This section searches 9 crystals of space group I-42m for a formation energy of -3.23 eV/atom, within 0.10 eV/atom. Calculations are done individually with Quantum ESPRESSO 7.5, using PBEsol.

Values of mean nearest-neighbour distance for each candidate, from earlier calculations, are listed below.

<table>
<tr><th>candidate</th><th>mean nearest-neighbour distance (Å)</th></tr>
<tr><td>Hf2TiNbO8</td><td>1.975</td></tr>
<tr><td>BeCdSn2As4</td><td>2.388</td></tr>
<tr><td>CaRu2PbO6</td><td>2.069</td></tr>
<tr><td>Cu2HgBr4</td><td>2.452</td></tr>
<tr><td>BaCaHf2O6</td><td>2.182</td></tr>
<tr><td>Al2GaPN4</td><td>1.813</td></tr>
<tr><td>RbScTa2O6</td><td>2.113</td></tr>
<tr><td>Au2HgSnSe4</td><td>2.583</td></tr>
<tr><td>Ba6AlGaO10</td><td>2.199</td></tr>
</table>

In earlier results for crystals of space group I-42m, mean nearest-neighbour distance and formation energy mostly increase together. Candidates are chosen accordingly.

1. Starting with Au2HgSnSe4, the result is -0.10 eV/atom.
2. Above target. Next is Hf2TiNbO8, with a smaller mean nearest-neighbour distance (1.975 Å). Result: -3.20 eV/atom.

The result matches the target, which identifies this crystal as the one sought and ends the search.